The question is at which biaxial strain in the (001) plane the volume per atom of Ni2PdPt (C2/m) reaches 12.66 Å³, within 0.01 Å³. I answered it with EAM calculations in LAMMPS. The choice is limited to -3, -2, -1 and 0 %, so any answer has to be one of those.

At -1 % the result is 12.75 Å³.

At this point the result is too high. The physics helps here: stretching a crystal usually gives it more volume. So -2 % is the sensible next step, and it returns 12.66 Å³. That is within the tolerance, so the search stops here.